For SiO2 (P3_221), the minimum direct gap depends on the pressure. Runs with r2SCAN in the unnamed code are used to find where it equals 7.30 eV, within 0.03 eV. The settings open to calculation are 0, 4, 8 and 12 GPa.

The search starts at 0 GPa, where the value is 6.89 eV. The opening run sat at one end of the range of settings. Its value is too low. This leaves only the settings on one side. The search continues with 4 GPa, which yields 7.12 eV. The last two runs define a straight line. It meets the target at roughly 7.1 GPa, so the next run is at 8 GPa. The value is 7.29 eV. This lies within the tolerance. The search ends here.